Searching films that contain platinum for a target maximum atomic spin moment

Among 14 films that contain platinum, we look for one with a maximum atomic spin moment of 2.1 μB, within 0.1 μB. Each candidate is calculated in turn with PBE in Quantum ESPRESSO 7.5. A relaxation with PBEsol preceded these calculations and fixed the structures.

The candidates and their densities of states near the Fermi level, as found in earlier calculations, are these:

| candidate | crystal structure | film | DOS within 0.2 eV of the Fermi level (states/eV per atom) |
|---|---|---|---|
| Fe3Co5Pt2(110) | – | 10 Å, Pt at the surface | 0.9 |
| FePt(110) | P4/mmm | 11.4 Å | 0.8 |
| Co4Pt2Rh3(001) | – | 12 Å, Pt at the surface | 1.4 |
| FeCoPt(100) | Imm2 | 6.6 Å | 1.0 |
| FeNiPt2(110) | Pmmm | 8.6 Å | 1.1 |
| FeNi3Pt(100) | – | 7 Å, Pt at the surface | 1.1 |
| NiPtIr(0001) | – | 13 Å, Ir at the surface | 1.5 |
| NiPt2(0001) | – | 13 Å, Pt at the surface | 1.5 |
| Fe3Ni2Pt3(111) | – | 8 Å, Pt at the surface | 0.8 |
| Co3PdPt2(110) | – | 11 Å, Pd at the surface | 1.3 |
| CoPt2Mo(110) | – | 8 Å, Mo at the surface | 1.0 |
| Fe3Pt(111) | Cu3Au type | 8.5 Å | 1.2 |
| MnPtSb(110) | half-Heusler | 10.9 Å | 0.4 |
| CoPt(110) | – | 8 Å, Co at the surface | 1.4 |

Within films that contain platinum, earlier results link a higher density of states near the Fermi level to a smaller maximum atomic spin moment in most cases. This points the search to the next candidate.

The calculation for NiPtIr(0001), the first candidate, gives 0.8 μB.

This is too low, so a crystal with a lower density of states near the Fermi level is next: FeCoPt(100), with 1.0 states/eV per atom. It gives 3.0 μB.

A straight line through the last two results puts the target at a density of states near the Fermi level of about 1.2 states/eV per atom. Of the remaining candidates, Fe3Pt(111) comes nearest, with 1.2 states/eV per atom, and it gives 2.8 μB.

To lower the result, we choose Co4Pt2Rh3(001), whose density of states near the Fermi level of 1.4 states/eV per atom is higher. The calculation gives 1.8 μB.

The last two results, joined by a straight line, reach the target at a density of states near the Fermi level of about 1.3 states/eV per atom. Next comes Co3PdPt2(110), the closest left at 1.3 states/eV per atom, which gives 2.0 μB.

This result lies within the tolerance, which identifies the crystal being searched for.